Searching crystals that contain iron for a wanted volume per atom

Which of 14 crystals that contain iron has a volume per atom of 11.12 Å³, within 0.30 Å³? We calculate the volume per atom with PBE in VASP 6.6.1, one candidate at a time. We do not need to calculate the mean atomic mass. It is known for all candidates:

| candidate | mean atomic mass (u) |
|---|---|
| FeCoCuPb (F-43m) | 96 |
| FeRh2Sb (I4/mmm) | 96 |
| FeNiPd2O4 (C2/m) | 49 |
| FeNi2Pt (P-6m2) | 92 |
| Tb5Fe19B6 (P6/mmm) | 64 |
| Mn2GaFeC (P4/mmm) | 49 |
| TmFe6Sn6 (P6/mmm) | 94 |
| Fe4P (P-43m) | 51 |
| MnFeCoPd (P4mm) | 69 |
| Sc4AlInFe2 (Pmmm) | 54 |
| Fe5Ru7B3 (P2/m) | 68 |
| Fe2Ni5Cu3 (P4/mmm) | 60 |
| TbFe11Re (Imm2) | 74 |
| Fe8Co7Pt (P4/mmm) | 66 |

Earlier results for crystals that contain iron link the two properties: a higher mean atomic mass mostly comes with a larger volume per atom. This holds for crystals that contain iron, and we use it to guide the choice.

We begin with Fe4P and get 13.61 Å³. This is too high, so we go to a crystal with a lower mean atomic mass. That is FeNiPd2O4, with 49 u. Its result is 10.84 Å³. It meets the target within the tolerance. We have found our crystal.